The question for SiGe5N8 (I-4) is at which biaxial strain in the (001) plane its minimum direct gap reaches 2.18 eV, within 0.01 eV. We are answering it with PBEsol calculations in SIESTA. The available settings are -0.75, 0, +0.75 and +1.5 %, and nothing in between can be run.

We started at +0.75 % and got 2.01 eV. This falls short of the target, and a single run gives no direction, so we added a run at −0.75 %. The result is 2.18 eV. We are now within the tolerance of the target, so no further runs are needed. In total the search took two runs.